On the pressure needed for a given lattice parameter a in Cd (hcp)

The question here is the pressure at which Cd (hcp) attains a lattice parameter a of 3.0262 Å, within 0.0030 Å, and it is answered by calculations with PBE+D4 in the unnamed code. Runs could be performed at 0, 1, 2, 3 and 4 GPa and at no other settings.

The search begins at 0 GPa, which gives 3.0414 Å. The value so far was too high. Since pressure usually shortens the lattice parameters, the next run moved to 2 GPa, which gave 3.0112 Å.

A straight line through the last two runs reaches the target at about 1.0 GPa. The nearest available setting is 1 GPa, which gives 3.0257 Å. The result falls within the tolerance, which concluded the search.